For MnFe2Co2Ni7 (Pmmm), we want the biaxial strain in the (001) plane that gives a mean nearest-neighbour distance of 2.4365 Å within 0.0030 Å. Calculations with MEAM in LAMMPS settle this. Keep in mind that runs can be done only at -3, -2, -1 and 0 %.

We start at 0 % and obtain 2.5033 Å. Because stretching a crystal usually moves its atoms apart, a value that is too high calls for -1 % next. This run gives 2.4875 Å. The last step went the right way but not far enough, so we go further, to -3 %. It gives 2.4372 Å. This result is close enough to 2.4365 Å, so we stop here.